Which of 13 crystals of space group R3m has a bulk modulus of 89.1 GPa, within 6.0 GPa? We calculate the bulk modulus with PET-OMAD-S in UPET, one candidate at a time. The table below lists the volume per atom for every candidate, taken from earlier calculations.

```
candidate    volume per atom (Å³)
Si3SnC4                      11.7
ZnHgSe2                      25.4
Mg2BeCd2Te5                  31.4
Ga7As5P2                     21.9
Si3Sn2C5                     12.5
ZrMoCN                       11.0
In7Sb5As2                    32.7
Cd2Hg3Se2S3                  26.4
Hg2TeS                       29.9
B4Sb2AsP                     15.1
B5SbAs2P2                    13.6
Si5Ge3Sn2                    23.2
Si5Ge4C                      18.8
```

To choose, we use what earlier results show for crystals of space group R3m. Those with a larger volume per atom mostly have a lower bulk modulus. Our first calculation is for Ga7As5P2. It gives 67.4 GPa. The result is too low. We move to a smaller volume per atom and take Si5Ge4C (18.8 Å³). It gives 87.6 GPa. This is the crystal we were looking for.